# Hf3TiSi8 (C222): choice of biaxial strain in the (001) plane for a target density

PBE calculations in VASP are used to find the biaxial strain in the (001) plane that gives Hf3TiSi8 (C222) a density of 6.77 g/cm³. A result within 0.02 g/cm³ counts as a match. No setting other than 0, +1, +2 and +3 % is open for a run.

The first calculation is done at 0 %. It gives 7.11 g/cm³. So far the result is too high. Since stretching a crystal usually lowers its density, the search moves to +2 %. The value there is 6.88 g/cm³. A straight line through the last two runs reaches the target at about +3.0 %. The nearest available setting is +3 %. It gives 6.77 g/cm³. The search ends here, after three runs. The result is within the tolerance.